# Selecting among crystals that contain silver by formation energy

Among 13 crystals that contain silver, one is to be found whose formation energy equals −0.4203 eV/atom within a tolerance of 0.0400 eV/atom. The candidates are calculated one after another, with SevenNet-0 in SevenNet. The table below lists the mean nearest-neighbour distance of the candidates, taken from earlier calculations.

```
candidate,mean nearest-neighbour distance (Å)
GdAgSeO (I4_1md),2.3976
Li2MgAg (P4/mmm),2.8768
Al4NiAg3 (R-3m),2.7109
LiAgO (P-42m),1.9460
InNiCuAg (Pmmm),2.7205
InAgAuPd (P3m1),2.7424
BaAg2AsP (I4mm),2.7027
AgAu (R-3m),2.9276
In2NiCu2Ag (P-6m2),2.6102
Ag3IBr2 (P-3m1),2.9643
In4NiAg (I422),2.8489
Ga2CuAgTeSe3 (P1),2.5021
NaAgO (P4/mmm),2.2111
```

For crystals that contain silver, earlier results indicate that the formation energy is mostly higher where the mean nearest-neighbour distance is larger. This trend is used in choosing the next candidate.

1. For Li2MgAg, taken first, the formation energy comes out as −0.1726 eV/atom.
2. This is too high, so a crystal with a smaller mean nearest-neighbour distance is taken next: Al4NiAg3, whose mean nearest-neighbour distance is 2.7109 Å. It gives −0.1194 eV/atom.
3. The result for Al4NiAg3 has moved away from the target, contrary to the rule of thumb, so the mean nearest-neighbour distance is evidently not all that matters. The search is nevertheless continued. As the result is too high, Ga2CuAgTeSe3 is taken next, its mean nearest-neighbour distance of 2.5021 Å being smaller. The calculation gives −0.4191 eV/atom.

This crystal meets the target within the tolerance, and no further candidates are examined after three runs.